The electron affinity of films that contain arsenic and the choice of a crystal

The question is which of 12 films that contain arsenic has an electron affinity of 4.65 eV, within 0.05 eV. The electron affinity is calculated with LAK in VASP, one candidate at a time. The crystal structures had been relaxed beforehand with r2SCAN. The band gap of each candidate, known from earlier calculations, is listed below.

| candidate | crystal structure | film | band gap (eV) |
|---|---|---|---|
| Al3AsPN(010) | Imm2 | 7.4 Å | 1.232 |
| Al5SbAs2P2(010) | Imm2 | 4.0 Å | 1.730 |
| In3As2P(100) | Imm2 | 8.5 Å | 1.498 |
| Al2GaAs2P(11-20) | P3m1 | 7.9 Å | 1.738 |
| GaAs(110) | zinc blende | 12.1 Å | 1.397 |
| Al2AsP(11-20) | R3m | 7.9 Å | 1.903 |
| MgBe2As2(11-20) | P-3m1 | 7.5 Å | 1.538 |
| InAs(110) | zinc blende | 12.9 Å | 1.107 |
| BeSiAs2(110) | I-42d | 11.3 Å | 0.867 |
| BAs(110) | zinc blende | 6.8 Å | 0.914 |
| GaIn4As5(11-20) | R3m | 6.4 Å | 0.829 |
| GaInAs2(11-20) | P3m1 | 8.3 Å | 1.704 |

The choice is guided by earlier results for films that contain arsenic, in which the electron affinity is mostly smaller where the band gap is larger.

For Al2GaAs2P(11-20), the first candidate, the electron affinity comes out as 3.95 eV.

Since the result is too low, InAs(110) is taken next, with its smaller band gap of 1.107 eV. It gives 4.07 eV.

The result is too low, which points to a smaller band gap. The next candidate is therefore BeSiAs2(110), with a band gap of 0.867 eV, and it gives 4.63 eV.

The result meets the target of 4.65 eV within the tolerance, so this is the crystal sought.